Task: among 11 crystals that contain molybdenum, identify one whose minimum direct gap is 1.067 eV to within 0.070 eV. The minimum direct gap is obtained with r2SCAN calculations in VASP, one crystal at a time. The crystal structures had previously been relaxed with rev-vdW-DF2. Each candidate's mean atomic mass is already available and is listed here.

```
candidate   structure  mean atomic mass (u)
Mo4Te7Se         P3m1                   113
WMo3Te8         P-6m2                   124
W2Mo2Te7Se         Pm                   128
WMoO6            Amm2                    47
WMoTe3S          P3m1                   116
Mo2SeS3          P3m1                    61
W2Mo2Te7S          Pm                   124
MoO3             Pnma                    36
W2Mo2Te7S          Cm                   124
WMoO6          Pmn2_1                    47
WMo3Te5S3          Pm                   100
```

For crystals that contain molybdenum, earlier results show the minimum direct gap is mostly smaller where the mean atomic mass is higher. That points the way. Candidate 1 is WMoO6 (Amm2), with a minimum direct gap of 1.218 eV. Since the value exceeds the target, we choose a higher mean atomic mass: WMo3Te5S3 (100 u), which gives 1.036 eV. That matches the target within the tolerance, and the search is complete after two runs.